Sought is the biaxial strain in the (0001) plane at which MgZnO2 (R-3m) has a mean nearest-neighbour distance of 2.117 Å (within 0.002 Å). Calculations with PBE in VASP are used for this. Only the settings -2, -1, 0, +1 and +2 % can be used for the runs.

The search is started at 0 %, where 2.137 Å results. It is known that stretching a crystal usually moves its atoms apart. With the current value too high, the search was therefore moved to -2 %, which gave 2.116 Å. 2.116 Å at -2 % is within the tolerance, so the target is met. Between the runs, interpolation gives about -1.90 % for exactly 2.117 Å.